Our aim is a band gap of 2.689 eV for Ba2HfTiO6 (Amm2), within 0.009 eV, by choosing the biaxial strain in the (100) plane. We find the right setting through PBEsol calculations done with VASP. We are restricted here to a fixed set of settings, namely -1.5, -1, -0.5 and 0 %.

We begin at -1 %, which gives 2.626 eV. This is too low, and a single run does not tell us which way to go, so we make a second run at -1.5 %. It gives 2.565 eV. If we draw a straight line through the last two results, it meets the target near -0.48 %. We therefore run at -0.5 %, the closest available setting, and obtain 2.684 eV. This is within the tolerance, so the search ends here.